Pressure and the phonon-limited electron mobility at 300 K of CaTe (rock salt)

This section asks one question. What pressure gives CaTe (rock salt) a phonon-limited electron mobility at 300 K of 114.2 cm²/(V s), within 1.0 cm²/(V s)? Runs with PBEsol in Quantum ESPRESSO settle it. For the mobility, the bands were fitted to HSE06 in VASP, and the electron–phonon couplings come from a GGA in Quantum ESPRESSO. We can compute results at 0, 0.5, 1 and 1.5 GPa, and at no other setting.

A first run at 0 GPa gives 93.3 cm²/(V s). The search started from an extreme setting. That run gave a value that was too low. All remaining settings therefore lie on one side. The next choice was 1 GPa, which gave 106.1 cm²/(V s). The last two runs suggest, on a straight line, about 1.63 GPa. So the next run is at 1.5 GPa, the nearest setting. It gives 113.9 cm²/(V s). This is within the tolerance, and the search ends.